Matching a set electron affinity among films with (11-20) faces

The task is to find, among 16 films with (11-20) faces, one whose electron affinity is 3.027 eV within 0.080 eV. Calculations use HSE06 in VASP, one crystal at a time. The structures used here were relaxed with PBEsol in advance.

Known band gap of the candidates, from earlier calculations, is listed below.

| candidate | crystal structure | film | band gap (eV) |
|---|---|---|---|
| ZnCdTeSe(11-20) | R3m | 4.3 Å | 3.0 |
| Al2PN(11-20) | R3m | 5.2 Å | 1.7 |
| Al4GaSb5(11-20) | R3m | 8.7 Å | 1.2 |
| CdHgSeS(11-20) | R3m | 8.5 Å | 1.9 |
| LiCuBrCl(11-20) | P3m1 | 5.8 Å | 4.2 |
| SiGe3(11-20) | P3m1 | 9.9 Å, H-capped | 1.8 |
| Si3Ge2Sn(11-20) | P3m1 | 8.1 Å, H-capped | 1.8 |
| AlBP2(11-20) | R3m | 5.3 Å | 1.1 |
| Cd2AsCl(11-20) | R3m | 8.8 Å | 1.6 |
| Tl2BrCl(11-20) | R-3m | 9.1 Å | 3.7 |
| AlAs(11-20) | wurtzite | 10.0 Å | 2.2 |
| Ca2SF2(11-20) | – | 10 Å, Ca at the surface | 4.0 |
| Ge4SnTe2S3(11-20) | R3m | 6.0 Å | 0.8 |
| InN(11-20) | wurtzite | 10.6 Å | 1.1 |
| KSn2AsBr2(11-20) | P-6m2 | 4.2 Å | 1.8 |
| GaInSb2(11-20) | P3m1 | 6.7 Å | 1.0 |

The choice is guided by earlier results for films with (11-20) faces: where the band gap is larger, the electron affinity is mostly smaller. First: SiGe3(11-20), with an electron affinity of 3.124 eV. Too high, so next is CdHgSeS(11-20), with its larger band gap (1.9 eV). It comes out at 4.260 eV. Against the rule of thumb, CdHgSeS(11-20) moved the result away from the target, so band gap alone does not decide. The search continues. A crystal with a larger band gap is needed because the last value is too high. The choice falls on Tl2BrCl(11-20) (band gap 3.7 eV), which gives 2.270 eV. On a straight line through the last two points, the target lies near a band gap of 3.0 eV. ZnCdTeSe(11-20) (3.0 eV) is nearest and yields 3.098 eV. The match to 3.027 eV identifies this crystal as the one sought. Four runs were made in all.